Finding the pressure that gives FeNi (P4/mmm) a wanted density

Here we search for the pressure that gives FeNi (P4/mmm) a density of 8.879 g/cm³, within 0.070 g/cm³, using SevenNet-0 in SevenNet 0.13.0. Keep in mind that runs can be done at 0, 2, 4 and 8 GPa and nowhere in between.

At 4 GPa, the first result is 8.679 g/cm³.

So far the result is too low. We know that pressure raises the density, so we move to 8 GPa and get 9.023 g/cm³.

The target 8.879 g/cm³ falls between the results of the neighbouring settings 4 GPa and 8 GPa. Both are outside the tolerance, so no setting succeeds. The nearest is 8 GPa with 9.023 g/cm³, and a line through both results crosses the target at roughly 6.3 GPa.